Calculations with PBEsol in VASP 6.6.1 tell us at which biaxial strain in the (001) plane the electronic permittivity of LiInO2 (I4_1/amd) equals 4.499 within 0.010. The available runs use -2.4, -1.2, 0, +1.2 and +2.4 %, and nothing lies in between.

Starting at 0 %, we find 4.411. The result lies below the target, and one run leaves the direction open. We therefore calculate at -2.4 % and find 4.264. A straight line through the last two runs reaches the target at about +1.4 %. The nearest available setting is +1.2 %, and it gives 4.474. The direction is right, the step too small. At +2.4 %, further along, we obtain 4.529. No available setting meets the target of 4.499. The neighbouring settings +1.2 % and +2.4 % bracket it, yet both miss the tolerance. Of the two, +1.2 % comes closest at 4.474, and a linear interpolation places the target near +1.7 %.